This memo sets out a search among 14 crystals of space group Cmmm for an effective electron mass of 0.881 mₑ within 0.020 mₑ, calculating one candidate at a time with r2SCAN+rVV10 in the unnamed plane-wave code.

Earlier calculations give the following values of minimum direct gap for the candidates.

```
candidate    minimum direct gap (eV)
RbKAl2H8                        3.12
Ba4SrZr5O15                     3.90
RbKAl2Br8                       2.88
SiCO4                           2.79
Ba4MgZr5O15                     3.76
HfSiSn2O8                       3.03
SrCaZr2O6                       3.90
La4TeSO4                        2.85
YSc4GaN6                        0.74
Ba4Zr5SnO15                     3.50
TaSbO5                          1.19
LiBiBr2Cl2                      3.29
SiGeSn2O8                       2.37
Si3GeO8                         4.96
```

The selection draws on earlier results for crystals of space group Cmmm, in which a larger minimum direct gap has mostly been accompanied by a larger effective electron mass. Starting with La4TeSO4, the effective electron mass comes out at 0.743 mₑ. Next comes Ba4Zr5SnO15, chosen for its larger minimum direct gap of 3.50 eV because the last result was too low, and it yields 0.880 mₑ. This crystal meets the requirement, and no further candidates need checking.